# Search among crystals of two elements for a target Young's modulus

Candidates are taken from 13 crystals of two elements and calculated one by one with VASP at the LDA level, until one has a Young's modulus within 20 GPa of 317 GPa.

The table lists the formation energy of every candidate, taken from earlier calculations.

| candidate | structure | formation energy (eV/atom) |
|---|---|---|
| WO2 | rutile | -2.306 |
| AlRu | CsCl type | -0.647 |
| SiGe | wurtzite | 0.035 |
| Mg2Pb | antifluorite | -0.088 |
| OsPb | P2_13 | 1.039 |
| SiSn | wurtzite | 0.165 |
| SnSe | rock salt | -0.437 |
| TaP | P-62m | -0.376 |
| MnFe2 | CdI2 type | -0.077 |
| SiGe2 | Pmn2_1 | 0.012 |
| BAs | zinc blende | -0.031 |
| TlAg | P4/mmm | 0.162 |
| HfC | rock salt | -1.038 |

Among crystals of two elements, a higher formation energy has mostly gone with a lower Young's modulus in earlier results, and the search uses this.

The first candidate is SnSe. Its Young's modulus is 82 GPa. This is too low, so a crystal with a lower formation energy is next: HfC, with -1.038 eV/atom. It gives 475 GPa. Fitting a straight line to the last two points gives a formation energy of about -0.796 eV/atom. AlRu, at -0.647 eV/atom, is the nearest match left. It yields 307 GPa. This crystal is the one that was looked for.